Looking through crystals of space group I4/mcm for a target value of volume per atom

Goal: among 16 crystals of space group I4/mcm, find one with a volume per atom of 25.0 Å³ (tolerance 1.0 Å³). Each candidate is calculated separately in VASP at the PBE level. The mean atomic mass, already known, is listed for each candidate:

```json
[
  {"candidate": "Be2S", "mean atomic mass (u)": 17},
  {"candidate": "CsPb2Br5", "mean atomic mass (u)": 118},
  {"candidate": "TeS2", "mean atomic mass (u)": 64},
  {"candidate": "SnSe", "mean atomic mass (u)": 99},
  {"candidate": "BP2", "mean atomic mass (u)": 24},
  {"candidate": "Ta2Co", "mean atomic mass (u)": 140},
  {"candidate": "KSiSe3", "mean atomic mass (u)": 61},
  {"candidate": "MoTe2", "mean atomic mass (u)": 117},
  {"candidate": "MnSn2", "mean atomic mass (u)": 97},
  {"candidate": "RbAs2", "mean atomic mass (u)": 78},
  {"candidate": "CaZrSe3", "mean atomic mass (u)": 74},
  {"candidate": "Ba", "mean atomic mass (u)": 137},
  {"candidate": "Zr2C", "mean atomic mass (u)": 65},
  {"candidate": "YMg2CdSe", "mean atomic mass (u)": 66},
  {"candidate": "TiC3", "mean atomic mass (u)": 21},
  {"candidate": "Pt2Te", "mean atomic mass (u)": 173}
]
```

Among crystals of space group I4/mcm, a higher mean atomic mass mostly goes with a larger volume per atom, according to earlier results. The choice follows this.

1. Run 1 is Ba. Result: 64.8 Å³.
2. To bring the value down, Be2S is chosen (mean atomic mass 17 u, lower). Result: 11.2 Å³.
3. By a straight-line estimate the target lies at a mean atomic mass of about 48 u. Next is KSiSe3 (61 u), the closest left: 24.8 Å³.

This is the crystal that was looked for, so the search stops here.